The question was at which biaxial strain in the (001) plane the volume per atom of Ba2ZrTiO6 (Fm-3m) comes to 14.49 Å³, within 0.05 Å³. We answered it with PBEsol calculations in SIESTA 5.4.2. The accessible settings are restricted to 0, +1.5, +3 and +4.5 %.

The starting point was 0 %, which gave 13.57 Å³. So far the result is too low. It is known that stretching a crystal usually gives it more volume. The search therefore moves to +3 %. There the value is 14.17 Å³.

From the last two runs, a linear estimate puts the target at about +4.6 %. The run at the nearest setting, +4.5 %, yielded 14.48 Å³. This meets the tolerance. In total, the search required three runs.